## Searching crystals that contain aluminium for a chosen formation energy

The aim is to find, among 12 crystals that contain aluminium, a crystal with a formation energy of -0.9992 eV/atom, allowing 0.0800 eV/atom. Calculations with r2SCAN in VASP 6.6.1 are done for one candidate after another.

Each candidate's mean nearest-neighbour distance is known from earlier calculations. These values are shown below.

| candidate | structure | mean nearest-neighbour distance (Å) |
|---|---|---|
| Hf2AlPt | Pmmm | 2.8784 |
| AlSbO4 | P3_121 | 1.7715 |
| Al3GaO6 | R3 | 1.8674 |
| Hf3NbAl12 | Im-3m | 2.8474 |
| SrAl2Bi2 | P6_3/mmc | 2.8386 |
| Al3InPN3 | Pm | 1.9675 |
| AlPtMo6 | Pm-3 | 2.5252 |
| AlCuAg2 | C2/c | 2.6171 |
| Al4InSb5 | Cm | 2.6881 |
| TiTaNbAl9 | Fmm2 | 2.6976 |
| ScAl2InN4 | Pm | 1.9418 |
| Hf3AlN2 | Immm | 2.2476 |

Earlier results give a useful pointer here: among crystals that contain aluminium, those with a larger mean nearest-neighbour distance tend, in most cases, to have a higher formation energy as well. The search starts with Hf2AlPt, whose formation energy is found to be -0.6964 eV/atom. As the value is too high, the next candidate should have a smaller mean nearest-neighbour distance. For Al4InSb5, with 2.6881 Å, the calculation gives -0.2515 eV/atom. Contrary to the expected tendency, Al4InSb5 lies further from the target. The mean nearest-neighbour distance alone does not decide the outcome, and we continue. Since the value is too high, we move to a crystal with a smaller mean nearest-neighbour distance, namely Hf3AlN2 at 2.2476 Å. Its result is -0.9936 eV/atom. The search thus ends with this crystal, which matches the target of -0.9992 eV/atom within the tolerance. In total it took three runs.